### A search over pressure for a chosen lattice parameter c of MgPbS2 (R3m)

For MgPbS2 (R3m), the question was at which pressure its lattice parameter c would equal 22.8764 Å, to within 0.0200 Å. Runs with rev-vdW-DF2 in VASP were made to answer it. Runs were possible at 0, 1.5, 3 and 6 GPa and at no intermediate or further settings.

The first run, at 0 GPa, gave 23.3374 Å. Because pressure usually shortens the lattice parameters, and the value obtained so far was too high, the appropriate next setting was 1.5 GPa. It gave 23.1598 Å.

A linear estimate from the last two runs put the target at about 3.9 GPa, so the next run was made at the nearest available setting, 3 GPa. It gave 23.0325 Å. Drawing a straight line through the last two results placed the target near 4.8 GPa. The closest setting available was 6 GPa, and it gave 22.8799 Å. Since this fell within the tolerance, the search stopped after four runs.